### AlCuO2 (R-3m) and its basal-plane thermal expansion coefficient at 300 K: a scan of pressure

To find the pressure giving AlCuO2 (R-3m) a basal-plane thermal expansion coefficient at 300 K of 8.11 ×10⁻⁶/K (tolerance 0.06 ×10⁻⁶/K), a series of PBEsol calculations was carried out in VASP 6.6.1. Results can only be obtained for 0, 2, 4, 6 and 8 GPa.

Starting at 0 GPa, the result is 9.10 ×10⁻⁶/K.
A value above the target from the first run, taken at an end of the range, leaves only one direction open. Next in that direction is 4 GPa, with a result of 8.39 ×10⁻⁶/K.
The last two runs, joined by a straight line, reach the target at approximately 5.6 GPa. The next run is therefore at 6 GPa, which gives 8.12 ×10⁻⁶/K.
This meets the target within the tolerance, so the search is complete after three runs.